Goal: among 11 crystals with the rock-salt structure, find one with an elastic constant C44 of 214.82 GPa within 6.00 GPa. Each candidate is calculated in turn with PET-MAD-S 1.6 using UPET 0.3.1. Each candidate's mean nearest-neighbour distance, known from earlier calculations, is shown in the table.

| candidate | mean nearest-neighbour distance (Å) |
|---|---|
| GaSb | 2.870 |
| TlBr | 3.338 |
| GaP | 2.556 |
| BaO | 2.770 |
| LuSe | 2.811 |
| GaN | 2.110 |
| LaSb | 3.274 |
| HfC | 2.321 |
| ZrAs | 2.733 |
| InSe | 2.933 |
| TaC | 2.231 |

The choice is guided by earlier results for crystals with the rock-salt structure: where the mean nearest-neighbour distance is larger, the elastic constant C44 is mostly lower.

Starting with LuSe gives 13.16 GPa.

Since the result falls short of the target, GaN follows, with a smaller mean nearest-neighbour distance of 2.110 Å, and yields 218.58 GPa.

The search ends here, after two runs: this crystal meets the target, 214.82 GPa.